**Selection among point defects in crystals that contain silicon by maximum gap near the Fermi level**

The aim is to identify which of 14 point defects in crystals that contain silicon has a maximum gap near the Fermi level of 2.2 eV, within 0.1 eV. The maximum gap near the Fermi level is calculated for one candidate at a time, using PBEsol in GPAW. The following table gives the distance to the site's neighbours of each candidate, taken from previous calculations.

```
candidate   crystal structure                                                                defect  mean distance to neighbours (Å)
Si2Ge3SnN8                 Pm                                                              11.1% Al                             1.89
Si2GeN4                    Pm                                            Sb-doped, cell of 28 atoms                             2.00
SiGeN2O                    Cm                                                                25% Al                             1.83
Si3Ge2                   Imm2                                             B-doped, cell of 30 atoms                             2.08
CdCu2SiSe4                I-4                                            In-doped, cell of 32 atoms                             2.65
Si9Ge7                     Pm                                            Al-doped, cell of 32 atoms                             2.45
Si7Ge                      Cm                                                              3.57% Mg                             2.56
Si4Ge5Sn                   Cm                                            Al-doped, cell of 30 atoms                             2.46
Si3SnC4                  P3m1                                            Sb-doped, cell of 32 atoms                             2.11
Si3Ge                    Cmcm                                             P-doped, cell of 32 atoms                             2.36
Si4Ge                    R-3m                                             B-doped, cell of 30 atoms                             2.10
SiSnC2                   P3m1                                            Sb-doped, cell of 36 atoms                             2.08
SiGeSnN4                   Cm                                            Sb-doped, cell of 28 atoms                             2.09
ZrSiC2                    R3m  As-doped, +3.6% biaxial strain in the (0001) plane, cell of 28 atoms                             2.36
```

For point defects in crystals that contain silicon, previous results indicate that the maximum gap near the Fermi level is mostly smaller where the distance to the site's neighbours is larger. The next candidate is chosen on this basis.

1. Sb-doped Si2GeN4 is taken as the first candidate. The calculated maximum gap near the Fermi level is 1.8 eV.
2. The value lies below the target. The search therefore moves to Si2Ge3SnN8 with 11.1% Al, whose distance to the site's neighbours of 1.89 Å is smaller, and obtains 2.2 eV.

With this result the search is complete after two runs. The crystal matches 2.2 eV within the tolerance.